At which biaxial strain in the (001) plane does the density of CdTe (zinc blende) come to 5.63 g/cm³, within 0.01 g/cm³? Runs with r2SCAN in VASP 6.6.1 were made to find out. Runs were possible only at the following settings: -1.5, -0.75, 0, +0.75 and +1.5 %.

The first run, at 0 %, gave 5.65 g/cm³.

The value so far was too high. Since stretching a crystal usually lowers its density, the next run used +0.75 %, which gave 5.63 g/cm³. With this the target was reached within the tolerance. The search took two runs in total.